The target is a Young's modulus of 490.75 GPa for Re (hcp), within 2.00 GPa, and the setting to be found is the pressure. All runs use PBEsol in Quantum ESPRESSO. Runs are possible at 0, 2, 4 and 8 GPa and at no other setting.

A first run at 0 GPa gives 482.68 GPa.

The starting setting sat at the edge of what is available, and the value it produced is too low. That leaves only settings on one side. Running 4 GPa next gives 498.89 GPa.

From the last two runs, a linear estimate places the target near 2.0 GPa. The run at 2 GPa, the nearest available setting, gives 490.82 GPa.

With this result inside the tolerance, the search for 490.75 GPa is complete after three runs.